Selecting a crystal by mean nearest-neighbour distance among crystals that contain titanium

This search looks among 12 crystals that contain titanium for a mean nearest-neighbour distance of 2.6907 Å, within 0.0300 Å, calculating one candidate at a time with PBEsol in the unnamed plane-wave code. Below, the known mean atomic mass is given for each candidate.

| candidate | structure | mean atomic mass (u) |
|---|---|---|
| TiMoN | R3m | 53 |
| TiZnPt2 | Heusler | 126 |
| TiTaVC3 | Imm2 | 53 |
| HfTiWC | P-6m2 | 106 |
| TiNi4SiO8 | F-43m | 31 |
| MgTi | WC type | 36 |
| TiCu2Mo | P4mm | 68 |
| ZrTiO4 | Pc | 34 |
| TiSe | Pnma | 63 |
| TiRe2 | P6_3/mmc | 140 |
| TiZnCo6C2 | P4/mmm | 49 |
| TiNbCo8W2 | P3m1 | 82 |

In earlier results for crystals that contain titanium, crystals with a higher mean atomic mass mostly show a larger mean nearest-neighbour distance, and the candidates are chosen accordingly.

For the first candidate, TiTaVC3, the result is 2.1216 Å. Too low. Next comes TiZnPt2, whose mean atomic mass is higher at 126 u, and it gives 2.6739 Å. The search is complete, since this crystal's result is within the tolerance.